Worked example: which share of As replaced by P yields the wanted volume per atom for Al2SbAs (P-4m2)

The task is to find the share of As replaced by P that brings the volume per atom of Al2SbAs (P-4m2) to 24.64 Å³, within 0.07 Å³. Each run is a calculation with r2SCAN+D3(BJ) in VASP 6.6.1. Runs are possible only at the settings 0, 25, 50, 75 and 100 %.

Start with a run at 100 %. This gives 24.34 Å³. A first result below the target at the outermost setting leaves only one direction open. The search therefore turns to 50 % and finds 25.01 Å³. From the last two points, a straight line predicts the target at roughly 78 %. We choose 75 %, which is closest. The result is 24.67 Å³. The result agrees with the target 24.64 Å³ within the tolerance. We stop after three runs.